Among 8 indium-doped crystals that contain aluminium, we look for one with a change in volume per atom of 2.38 %, within 0.07 %. Each candidate is calculated in turn, using PBE in VASP 6.6.1.

We already have the distance to the site's neighbours for each candidate from previous calculations:

| candidate | crystal structure | defect | mean distance to neighbours (Å) |
|---|---|---|---|
| Mg2Al3GaO8 | C2/m | In-doped, cell of 28 atoms | 2.17 |
| Sc3Al2N5 | R-3m | In-doped, cell of 40 atoms | 2.25 |
| BaSrAl8 | C2/m | In-doped, cell of 30 atoms | 2.82 |
| ZnAl | R-3m | In-doped, cell of 32 atoms | 2.93 |
| Al5W | P6_322 | In-doped, cell of 36 atoms | 2.86 |
| Al2SbAs | P-4m2 | In-doped, cell of 32 atoms | 2.74 |
| Al2O3 | R-3c | In-doped, cell of 40 atoms | 2.13 |
| HfTaAlC | P-3m1 | In-doped, cell of 32 atoms | 3.09 |

We choose with a rule drawn from earlier results for indium-doped crystals that contain aluminium: a larger distance to the site's neighbours mostly means a smaller change in volume per atom.

The first candidate is In-doped HfTaAlC, with a change in volume per atom of 1.02 %.

Too low. The next candidate, In-doped BaSrAl8, has a smaller distance to the site's neighbours (2.82 Å) and gives 1.35 %.

The result lies below the target. We therefore move to In-doped Al2SbAs, with a smaller distance to the site's neighbours of 2.74 Å, and obtain 1.25 %.

The result for In-doped Al2SbAs runs against the guide and away from the target, which shows that the distance to the site's neighbours alone does not settle the matter. The search continues. To bring the value up, we pick In-doped Sc3Al2N5, whose distance to the site's neighbours of 2.25 Å is smaller. This yields 2.40 %.

For In-doped Sc3Al2N5 we obtain 2.40 %, close enough to 2.38 %, and the search ends after four runs.